Choosing the strain along [0001] under uniaxial stress that gives Al2O3 (R-3c) a target mean nearest-neighbour distance

Here is a search problem. For Al2O3 (R-3c), at which strain along [0001] under uniaxial stress does the mean nearest-neighbour distance come to 1.8773 Å within 0.0006 Å? The runs use PET-OMat-S in UPET 0.3.1. Only the settings 0, +1.5, +3 and +4.5 % are open to us, so we work with these.

We start at 0 %. The result is 1.8735 Å. The current value is too low, and stretching a crystal usually moves its atoms apart. Both together point to +1.5 % as the next setting. Running it gives 1.8775 Å. The result falls within the tolerance, so the search is finished after two runs. To hit 1.8773 Å exactly, interpolation between the runs suggests a setting of about +1.43 %.